The question is which of 11 crystals of space group Cmcm comes within 0.8 Å³ of a volume per atom of 22.6 Å³. Calculations with PBE in VASP check one candidate at a time.

The following list shows the mean atomic mass, known for all candidates.

```
candidate  mean atomic mass (u)
RuAs3                        81
CdTe                        120
PdSn2Se5                     92
InSb                        118
Zn                           65
K                            39
MgC                          18
CaIrO3                       56
BaMo                        117
LiGeN                        31
Cu                           64
```

In crystals of space group Cmcm, a higher mean atomic mass usually comes with a larger volume per atom, according to earlier results. The search relies on this.

1. The search begins with Cu, whose volume per atom is 12.6 Å³.
2. The result stays under the target. The next candidate, RuAs3, has a higher mean atomic mass (81 u) and gives 22.8 Å³.

The value falls within the tolerance, which makes this the crystal the search looks for.